MnFeNi (I4mm): matching a target density through the strain along [001] under uniaxial stress

In this example we wanted to know at which strain along [001] under uniaxial stress the density of MnFeNi (I4mm) reached 8.234 g/cm³, within 0.006 g/cm³. We answered this with PET-OMat-S calculations in UPET. We could only run calculations at 0, +0.75, +1.5 and +2.25 %, so we limited the search to these settings.

At 0 %, the first calculation gave 8.296 g/cm³. At this point the value was too high. We knew that stretching a crystal usually lowers its density, so we chose +0.75 % as the next setting, on the side that this pointed to. It gave 8.274 g/cm³.

From the last two points, a straight line gave about +2.11 % for the target. The nearest available setting was +2.25 %. It gave 8.216 g/cm³. The last two runs defined a straight line, which met the target at about +1.78 %. We chose +1.5 % as the nearest setting, and it gave 8.244 g/cm³. The results for +1.5 % and +2.25 % lay on either side of the target of 8.234 g/cm³, but each was outside the tolerance. Because +1.5 % and +2.25 % were adjacent settings, the search stopped here. The nearest result came from +1.5 %, at 8.244 g/cm³. Interpolating linearly, we found that the target would be met at about +1.77 %.

Here are all of the runs from this walkthrough, listed in the order they were made.

```
strain (%),density (g/cm³)
0,8.296
0.75,8.274
2.25,8.216
1.5,8.244
```